I wanted the biaxial strain in the (0001) plane at which MoTeSe (P-6m2) has a minimum direct gap of 0.64 eV, to within 0.01 eV. To find it, I ran PBE+D3(BJ) in GPAW 26.7.0. Runs are possible at 0, +0.5, +1 and +1.5 % and at no other settings.

The first run, at 0 %, gives 0.69 eV. Since the starting setting was already an extreme one and the result was too high, I could only move in one direction. The next run, with +0.5 %, gives 0.64 eV. This lies within the tolerance, which ends the search after two runs.